## Finding a crystal with a target minimum optical phonon frequency among crystals of space group R3m

The question is which of 12 crystals of space group R3m has a minimum optical phonon frequency of 64.1 cm⁻¹, within 3.0 cm⁻¹. The minimum optical phonon frequency is calculated for one candidate at a time with PET-OMat-S in UPET.

Here is the bulk modulus for each candidate, taken from earlier calculations:

| candidate | bulk modulus (GPa) |
|---|---|
| Al2Ga2InN5 | 162.1 |
| CoNiSi2Ge2 | 137.3 |
| Hg5Te2S3 | 40.0 |
| Al5CoNi | 107.4 |
| Ga5SbAs4 | 55.4 |
| HfTiNb2C4 | 258.6 |
| TaNb2VN4 | 255.2 |
| GaIn2As2P5 | 53.9 |
| AlIn6As2P5 | 57.5 |
| V2NiMoSi2 | 159.9 |
| Mg2ZnNiSn2 | 58.0 |
| Al2Ga3As2P3 | 71.0 |

Earlier results for crystals of space group R3m suggest that a higher bulk modulus usually goes with a higher minimum optical phonon frequency, and we use that to guide the choice. Starting with AlIn6As2P5, the calculated minimum optical phonon frequency is 28.7 cm⁻¹. Since the result is too low, I moved to a crystal with a higher bulk modulus, namely CoNiSi2Ge2 (137.3 GPa), which gives 78.3 cm⁻¹. A straight line through the last two results puts the target at a bulk modulus of about 114.5 GPa. Of the remaining candidates, Al5CoNi is closest, at 107.4 GPa, and it gives 59.8 cm⁻¹. To sum up the three runs: the results and the search rule point to a bulk modulus somewhere between 107.4 GPa and 137.3 GPa for the crystal we want. Looking through the candidates not yet tried, none has a bulk modulus in that interval. The best result so far remains 59.8 cm⁻¹, for Al5CoNi.